## Tuning the mean nearest-neighbour distance of Si3Ge7 (R3m) by strain along [0001] under uniaxial stress

The aim is to find the strain along [0001] under uniaxial stress at which the mean nearest-neighbour distance of Si3Ge7 (R3m) reaches 2.4829 Å, within 0.0006 Å. This is determined by a series of GFN1-xTB calculations in tblite. Calculations are available only at the following settings: 0, +1.5, +3 and +4.5 %.

The search begins at 0 %, where the result is 2.4761 Å. The result up to this point is too low. Given that stretching a crystal usually moves its atoms apart, the setting +3 % is examined next. It gives 2.4872 Å. Drawing a straight line through the two most recent points, one expects the target at roughly +1.8 %. The run at +1.5 %, the nearest available setting, gives 2.4830 Å. This value satisfies the tolerance, and the search therefore ends.